The question for this part of the work was at what strain along [100] under uniaxial stress the Fermi velocity of TaCoIrRu (Pmmm) comes to 3.999 ×10⁵ m/s, within 0.008 ×10⁵ m/s. We answered it with MS2 calculations in VASP. The geometries entering these calculations come from an earlier relaxation with r2SCAN. The set of settings we were able to run comprises -1.6, -0.8, 0, +0.8 and +1.6 % and nothing else.

At 0 %, the first calculation returned 4.035 ×10⁵ m/s. That was higher than wanted, but one run could not show which way to go, so we probed at +1.6 % as well and found 4.153 ×10⁵ m/s. A linear estimate from the latest two points places the target at roughly -0.49 %, and the run at the nearest setting, -0.8 %, returned 4.003 ×10⁵ m/s. The result matches the target of 3.999 ×10⁵ m/s within the tolerance, and with three runs made the search was finished.